Identification of a crystal with a specified band gap among crystals that contain aluminium

Among 11 crystals that contain aluminium, a crystal with a band gap of 2.05 eV (tolerance 0.20 eV) was sought. Each candidate was calculated in turn with r2SCAN+D3(BJ) in GPAW 26.7.0. The geometries used were taken from prior relaxations with PBEsol.

The candidates and their known mean atomic mass were as follows.

| candidate | mean atomic mass (u) |
|---|---|
| GaAlN2 (Pmc2_1) | 31 |
| AlGa3SbP3 (Pmm2) | 56 |
| Al4GaN5 (Imm2) | 25 |
| Al2Ga3InAs6 (Cm) | 69 |
| GaAl3N4 (Cm) | 26 |
| AlGa7As5P3 (Cm) | 61 |
| AlGaBi2 (P3m1) | 129 |
| Al3InP4 (P-4m2) | 40 |
| Li2AlAuAs2 (R3m) | 65 |
| AlGa3Sb2As2 (Pmm2) | 79 |
| AlGaSe3 (Cc) | 67 |

The choice was guided by earlier results for crystals that contain aluminium, among which a higher mean atomic mass mostly went with a smaller band gap. GaAl3N4 was calculated first. Its band gap came out at 4.18 eV. Too high. The next candidate, AlGaSe3, had a higher mean atomic mass (67 u) and gave 2.01 eV. This crystal matched the requirement, and the search ended after two runs.